**Which biaxial strain in the (111) plane gives LuH2 (fluorite) the wanted mean nearest-neighbour distance**

The aim is to find the biaxial strain in the (111) plane at which LuH2 (fluorite) has a mean nearest-neighbour distance of 2.1679 Å, to within 0.0002 Å. Calculations use r2SCAN in VASP. Calculations can be done at -1, -0.5, 0, +0.5 and +1 % only, which sets the resolution of the answer.

We start at 0 % and obtain 2.1665 Å.

So far the result is too low. It is known that stretching a crystal usually moves its atoms apart. This points to +1 % as the next setting, which yields 2.1678 Å. This is within the tolerance, so the search stops here.